Among 13 crystals of two elements, we seek one with a transverse speed of sound of 1.64 km/s (within 0.10 km/s). Candidates are calculated singly, with PBEsol in VASP, until one meets this. Earlier calculations give the mean nearest-neighbour distance for every candidate, as set out in the following table.

| candidate | mean nearest-neighbour distance (Å) |
|---|---|
| TaPd (R-3m) | 2.8278 |
| Al5Cu (I4/mcm) | 2.5729 |
| RhIr (P4/mmm) | 2.6888 |
| SrCl2 (Pnnm) | 2.8723 |
| ZnTe (P6_222) | 2.6638 |
| SnS (WC type) | 2.8790 |
| Pd3Pt (Cu3Au type) | 2.7441 |
| Ca3Pb (Cu3Au type) | 3.5318 |
| MoB2 (P6_3/mmc) | 1.9442 |
| AlAu3 (Cu3Au type) | 2.8561 |
| TaFe3 (Fm-3m) | 2.5187 |
| Li2Se (antifluorite) | 2.5750 |
| AlP (Pa-3) | 2.3302 |

Earlier results for crystals of two elements show that those with a larger mean nearest-neighbour distance mostly have a lower transverse speed of sound. This guides the choice of the next candidate. The search begins with Li2Se, for which the calculation gives 3.03 km/s. As the result lies above the target, the next choice is SnS, with a larger mean nearest-neighbour distance of 2.8790 Å. It gives 1.67 km/s. This crystal is therefore the one we were looking for, and no further candidates need checking.